## Which value of the biaxial strain in the (001) plane brings Hf2P3I3 (Pm) to the wanted strain normal to the plane

To see where the strain normal to the plane of Hf2P3I3 (Pm) comes to 0.8 % within 0.1 %, I varied the biaxial strain in the (001) plane and calculated each case with rev-vdW-DF2 in CP2K 2026.2. Of all the settings, only -2, -1, +1 and +2 % are open to me for runs.

The first calculation was at +1 %. It came out at -0.5 %.

The last result was too low, and since a crystal that is stretched in a plane usually gets thinner across it, -2 % was the sensible next setting. That run gave 1.2 %.

From a linear estimate based on the last two results, the target should lie near -1.3 %. I ran the closest available setting, -1 %, and got 0.7 %.

That falls within the tolerance, so I did not need further runs. It took three runs in all.

I have put all of these runs in a table below, in the order they were done.

```
strain (%)	normal strain (%)
1	-0.5
-2	1.2
-1	0.7
```